The question is at which biaxial strain in the (10-10) plane the mean nearest-neighbour distance of CdTe (wurtzite) reaches 2.8183 Å, within 0.0006 Å. Calculations with PBEsol in VASP 6.6.1 answer it. Runs are available only at the following settings: 0, +1, +2 and +3 %.

Run one is at 0 %. It gives 2.8106 Å. It is known that stretching a crystal usually moves its atoms apart. The value reached so far is too low. The next run therefore uses +1 %. Its result is 2.8145 Å.

By a linear estimate, the target lies near +2.0 %. The next run uses +2 %, which is nearest. It gives 2.8182 Å. The tolerance is met. The search is complete after three runs.

Table of runs, in order of calculation:

```json
[
  {"strain (%)": 0, "mean nearest-neighbour distance (Å)": 2.8106},
  {"strain (%)": 1, "mean nearest-neighbour distance (Å)": 2.8145},
  {"strain (%)": 2, "mean nearest-neighbour distance (Å)": 2.8182}
]
```